### Finding the strain along [0001] under uniaxial stress that sets the density of SiGe3 (P-6m2)

The target is a density of 4.632 g/cm³ for SiGe3 (P-6m2), with a tolerance of 0.010 g/cm³. The strain along [0001] under uniaxial stress is varied, and each setting is calculated with PBEsol in GPAW 26.7.0. Only the values -3, -1.5, 0, +1.5 and +3 % can be sampled in the calculations.

At 0 %, the first run gives 4.612 g/cm³. The value so far is too low. We know that stretching a crystal usually lowers its density. The next run therefore used -3 %. It gave 4.702 g/cm³. The target lies between the results at -3 % and 0 %. The next run is at -1.5 %, between the two. It gives 4.660 g/cm³. No setting meets the target. The settings -1.5 % and 0 % are neighbours, and the target of 4.632 g/cm³ lies between their results. Neither result is within the tolerance. The closest is 0 %, with 4.612 g/cm³. A straight line between the two results reaches the target at about -0.6 %.